We search for the strain along [001] under uniaxial stress that brings the minimum direct gap of Y2Ti2O7 (Fd-3m) to 2.789 eV. The tolerance is 0.009 eV. All runs use RPBE in SIESTA. These calculations start from structures already relaxed with PBEsol. The settings available for runs are -2.25, -1.5, -0.75 and 0 %, and no others.

The search begins with a run at 0 %, which gives 2.903 eV. The first run at an extreme setting gave a value that was too high. This leaves settings on one side only. We therefore try -0.75 %. The result is 2.852 eV. By a linear estimate, the target lies at about -1.68 %. The next run is at -1.5 %, the nearest available setting. It yields 2.793 eV. This is close enough to the target of 2.789 eV. The search is complete.